The aim here is to find the biaxial strain in the (001) plane at which the mean nearest-neighbour distance of Cs2RbAsBr6 (Fm-3m) comes to 3.0428 Å, within 0.0005 Å. Each step is a PET-OMat-S calculation run in UPET 0.3.1. Calculations are available only at 0, +0.5, +1 and +1.5 %, so the answer has to be one of these settings.

The search opens with a run at 0 %, which gives 3.0399 Å. The value so far is too low. Since stretching a crystal usually moves its atoms apart, the next setting to try is +1 %, which gives 3.0459 Å. Drawing a straight line through the last two results, we expect the target near +0.48 %. We therefore run at +0.5 %, the closest available setting, and obtain 3.0429 Å. We have thus reached 3.0428 Å within the tolerance, and the search finishes here.

The runs described above are listed below in the order in which they were carried out.

```
strain (%)	mean nearest-neighbour distance (Å)
0	3.0399
1	3.0459
0.5	3.0429
```